### Tuning the pressure to reach a chosen Fermi velocity for CuSn (NiAs type)

Using PBEsol in GPAW 26.7.0, we searched for the pressure at which the Fermi velocity of CuSn (NiAs type) equalled 11.71 ×10⁵ m/s within 0.01 ×10⁵ m/s. Runs could be carried out only at 0, 3, 6 and 9 GPa, so the search was restricted to these settings.

We began at 0 GPa and obtained 11.56 ×10⁵ m/s. With the first run at the end of the available range and its result too low, every remaining candidate lay on one side. We took 6 GPa next and obtained 11.66 ×10⁵ m/s. Treating the last two results as lying on a straight line gave an estimate of about 9.0 GPa, so the next run was made at 9 GPa, yielding 11.71 ×10⁵ m/s. This was within the tolerance of the target, and the search ended after three runs.